I searched 10 single layers for an effective electron mass of 0.15 mₑ, with a tolerance of 0.01 mₑ, calculating one candidate at a time with r2SCAN+D4 in VASP 6.6.1. Before these calculations, the geometries had already been relaxed with PBE+D3(BJ). The table below lists the minimum direct gap of every candidate, as known from earlier calculations.

| candidate | minimum direct gap (eV) |
|---|---|
| LiIO4 | 3.5 |
| Bi3SbTe6 | 1.3 |
| InSe | 2.2 |
| InSbSe3 | 1.5 |
| Ga2In4Se5S | 2.1 |
| MgAl2S4 | 3.0 |
| GaIn3Se4 | 2.1 |
| In6TeSe4S | 2.0 |
| Sb4Te3Se3 | 1.0 |
| GaSe | 2.6 |

Among single layers, a larger minimum direct gap has mostly gone with a larger effective electron mass in earlier results. I relied on that when picking candidates.

I started with GaSe, which gives 0.17 mₑ.

Since the value is too high, the next choice is InSe, whose minimum direct gap is smaller at 2.2 eV. The result is 0.20 mₑ.

That result for InSe goes against the trend, so the minimum direct gap alone doesn't decide it. I continued from this point. With the value too high, the next candidate is Ga2In4Se5S, with a smaller minimum direct gap (2.1 eV). It yields 0.22 mₑ.

That result for Ga2In4Se5S goes against the trend, so the minimum direct gap alone doesn't decide it. I continued from this point. With the value too high, the next candidate is In6TeSe4S, with a smaller minimum direct gap (2.0 eV). It yields 0.21 mₑ.

This is too high, so a crystal with a smaller minimum direct gap is next: InSbSe3, with 1.5 eV. It gives 0.15 mₑ.

So this crystal is the answer, after five runs.